We want the volume per atom of GaInSb2 (P3m1) to be 33.229 Å³, give or take 0.030 Å³. The setting we change is the strain along [1-100] under uniaxial stress. Each run is a PBE calculation in VASP. Pick from -2, -1, 0, +1 and +2 %. Those are the only settings we can run.

Our first setting is +1 %. It gives 33.428 Å³.

The last value was too high. Since stretching a crystal usually gives it more volume, the right move is toward -1 %. The result there is 33.077 Å³.

The linear estimate from the last two runs is about -0.1 %. The nearest setting is 0 %. There we get 33.249 Å³.

Good, that is within the tolerance. No more runs are needed.